### MoSiSn (P3_212): finding the biaxial strain in the (0001) plane that gives the wanted maximum zone-centre phonon frequency without LO shift

Runs with PBEsol in the unnamed plane-wave code are used to pin down the biaxial strain in the (0001) plane at which the maximum zone-centre phonon frequency without LO shift of MoSiSn (P3_212) equals 336.5 cm⁻¹, to within 0.6 cm⁻¹. Runs can only be done at -3, -2, -1 and 0 %. Nothing in between is available.

Starting at 0 %, the result is 334.4 cm⁻¹.
As the opening run used the end-most setting and the result was too low, the search can only go one way from here. -1 % gave 336.9 cm⁻¹.
That is within the tolerance of the target, so the search stops here after two runs.